Which biaxial strain in the (0001) plane brings the minimum direct gap of Bi3SbTe6 (R3m) to 0.400 eV, within 0.006 eV, was established by successive r2SCAN+D4 calculations with VASP. The crystal structures used in these calculations had previously been relaxed with PBE+D3(BJ). Only the settings -2.4, -1.6, -0.8 and 0 % can be examined, as the runs are restricted to these values.

The value obtained at 0 %, the starting point, is 0.355 eV. With the first run placed at one end of the range of settings and its result too low, the remaining candidates all lay on one side, and the following run, at -0.8 %, gave 0.402 eV. This is close enough to the target of 0.400 eV, and the search ended after two runs. An interpolation between the calculated points places an exact value of 0.400 eV near -0.766 %.